Problem: which of the 10 crystals that contain aluminium has a band gap of 5.983 eV, to within 0.200 eV? The band gap is calculated with BLYP in SIESTA, one candidate at a time. Before these calculations, the structures were relaxed with PBE.

For every candidate the mean atomic mass is known in advance:

```
candidate,structure,mean atomic mass (u)
Al4P3N,R3m,27
Al4GaAs4P,R3m,51
V3AlO6,R3,28
VAlNi2O6,R3,29
Al2CoNi,P4/mmm,43
ScAlO3,C2/m,24
AlBO3,R-3c,17
TiAl2Ni,I4/mmm,40
TiAlCoNi,P4mm,48
AlCo2Mo,P4/mmm,60
```

Earlier results suggest that, for crystals that contain aluminium, a higher mean atomic mass usually comes with a smaller band gap, so we choose accordingly.

1. Starting with TiAl2Ni, the calculated band gap is 0.000 eV.
2. Too low, so AlBO3 is tried next, with its lower mean atomic mass of 17 u. Result: 6.031 eV.

This is the crystal we were looking for, so the search ends here.